## Finding a crystal with a given longitudinal speed of sound among crystals that contain carbon

Here is the question. Which of these 13 crystals that contain carbon has a longitudinal speed of sound of 8.78 km/s, within 0.20 km/s? We calculate the longitudinal speed of sound one candidate at a time, with PET-OMat-S in UPET.

Each candidate comes with a known mean atomic mass. The table shows these values.

```
candidate            mean atomic mass (u)
NbSi5C6 (P3m1)                       25.4
SiC (zinc blende)                    20.0
VSiC2 (P6_3mc)                       25.8
HfMoCN (P3m1)                        75.1
Si7GeC8 (P3m1)                       22.8
Ge4SnC (Cm)                          70.2
WMo2C3 (Cm)                          68.6
TiCrCN (Pmmm)                        31.5
Ta2NbC3 (Immm)                       81.8
Sc2Co3Ru3C2 (P-4m2)                  59.4
Hf3Nb3C2N4 (Cm)                      74.5
TiMoC (I4_1md)                       51.9
Si6SnC7 (I-4m2)                      26.5
```

Among crystals that contain carbon, earlier results link the two properties. A higher mean atomic mass mostly comes with a lower longitudinal speed of sound. That guides the next choice.

1. The search begins with Hf3Nb3C2N4. Its longitudinal speed of sound is 6.52 km/s.
2. Too low. We move to TiMoC, whose mean atomic mass is lower at 51.9 u. That gives 6.34 km/s.
3. The rule of thumb fails for TiMoC. Its result is further from the target. The mean atomic mass is only part of the picture. We fell short. So we pick VSiC2, which has a lower mean atomic mass of 25.8 u. The result is 8.90 km/s.

This meets 8.78 km/s within the tolerance. So the search has found its crystal.